Adjusting the pressure to obtain the required lattice parameter c in HfPbSO2 (P4/mmm)

The aim is to find the pressure at which the lattice parameter c of HfPbSO2 (P4/mmm) reaches 4.9310 Å, to within 0.0100 Å. This is answered with PBE calculations in Quantum ESPRESSO 7.5. It should be borne in mind that the workflow permits runs at 0, 5, 10 and 15 GPa alone.

Run one is made at 10 GPa and gives 5.0030 Å. It is known that pressure usually shortens the lattice parameters. With the present value too high, the search therefore moves to 15 GPa, which returns 4.9306 Å.

The target is reached to within tolerance, and the search ends. By interpolation between the calculated points, the value would equal 4.9310 Å at roughly 14.97 GPa.